This exercise finds the share of Y replaced by Sc giving Y2Si3N4O3 (P-42_1m) a density of 3.58 g/cm³, within 0.04 g/cm³. All runs are MACE-MPA-0 calculations in MACE. The calculations can be set up for the following settings and no others: 0, 25, 50, 75 and 100 %.

The first run, at 50 %, gives 3.84 g/cm³. Since the value is too high and the direction is unknown, we try 25 %. This gives 4.03 g/cm³.

The last two runs define a line that meets the target near 84 %. Running at 75 %, the nearest setting, gives 3.60 g/cm³. The deviation from the target of 3.58 g/cm³ is within the tolerance, so no further runs are needed.